**Finding a crystal with a chosen Debye temperature among crystals that contain phosphorus**

The task is to find, among 14 crystals that contain phosphorus, a crystal with a Debye temperature of 553 K, to within 10 K. Each candidate is calculated separately with r2SCAN in the unnamed plane-wave code. For every candidate, the mean nearest-neighbour distance is already known from earlier calculations. Here they are.

| candidate | structure | mean nearest-neighbour distance (Å) |
|---|---|---|
| SnP | rock salt | 2.776 |
| Th4As3P | Im-3m | 3.143 |
| PNO | I2_12_12_1 | 1.574 |
| In3BAs2P2 | R3m | 2.368 |
| CuSi2P3 | Imm2 | 2.235 |
| GaIn2As2P | P3m1 | 2.514 |
| Ga2In2SbP3 | Cmm2 | 2.476 |
| GaInSbP | R3m | 2.533 |
| TaWMoP3 | P3m1 | 2.469 |
| In2PN | P-4m2 | 2.302 |
| ThP | CsCl type | 3.081 |
| Al4AsP3 | Amm2 | 2.382 |
| K4CdP2 | R-3m | 2.914 |
| IrP3 | Im-3 | 2.268 |

In earlier results for crystals that contain phosphorus, crystals with a larger mean nearest-neighbour distance mostly show a lower Debye temperature. The choice of candidate follows this trend.

The first candidate is ThP, which gives 240 K. The result falls short of the target. So we look for a smaller mean nearest-neighbour distance and take IrP3, with 2.268 Å. Its result is 544 K. That value is near enough to the target, and we stop here with this crystal.